This search looks for the thickness of a film with (010) faces that brings the density of states near the Fermi level of Ba2AlAs (Amm2) to 0.855 states/eV per atom within 0.030 states/eV per atom. All runs use PBE in PySCF. The available settings were limited to 5.1, 7.6, 10.2 and 12.7 Å.

Starting at 12.7 Å, the calculation gives 0.770 states/eV per atom. With the first setting already at the limit of the range and its result too low, every remaining candidate lies on one side. Next in line is 7.6 Å, with a result of 0.993 states/eV per atom. Since the results at 7.6 Å and 12.7 Å bracket the target, 10.2 Å is tried next and gives 0.865 states/eV per atom. Here the target of 0.855 states/eV per atom is met within the tolerance, after three runs in total.

The complete set of runs, in the order in which they were made, is given in the table below.

| thickness (Å) | DOS within 0.2 eV of the Fermi level (states/eV per atom) |
|---|---|
| 12.7 | 0.770 |
| 7.6 | 0.993 |
| 10.2 | 0.865 |